## Search over biaxial strain in the (010) plane for a chosen volume per atom of SrGa2Se4 (Cccm)

Using PBEsol in VASP, I search for the biaxial strain in the (010) plane that gives SrGa2Se4 (Cccm) a volume per atom of 25.68 Å³, with a tolerance of 0.06 Å³. Only the following settings can be used for a run: -1.2, 0, +1.2 and +2.4 %.

At 0 %, the first calculation yields 26.14 Å³. So far the result has been too high. Stretching a crystal usually gives it more volume, which is why I chose -1.2 % for the next run. The result was 25.72 Å³. That is within the tolerance, so the search stops here.